A search of crystals of space group Cc for a given band gap

The question to be answered is which of 10 crystals of space group Cc has a band gap of 0.701 eV, within 0.100 eV. The band gap is calculated for one candidate at a time with PBE in GPAW. The geometries were taken from an earlier relaxation carried out with r2SCAN. The search is guided by the mean atomic mass, which is known for each candidate and given in the table below.

```
candidate	mean atomic mass (u)
ZnInSiN3	41.7
SiGeSnS6	45.8
AlGaInAs3	72.7
LiAsSe2	60.0
Si3Ge3N8	29.6
SnO2	50.2
GeO2	34.9
SnSeS	76.6
YZnSiN3	37.4
Si5GeN8	23.2
```

Earlier results for crystals of space group Cc show that those with a higher mean atomic mass mostly have a smaller band gap. This is used to guide the choice of the next candidate. SnO2 is calculated first. The result is 2.266 eV. As the result is too high, AlGaInAs3 is taken next, its mean atomic mass of 72.7 u being higher. The calculation gives 0.652 eV. This result is within the tolerance of the target, so the search among the crystals is complete.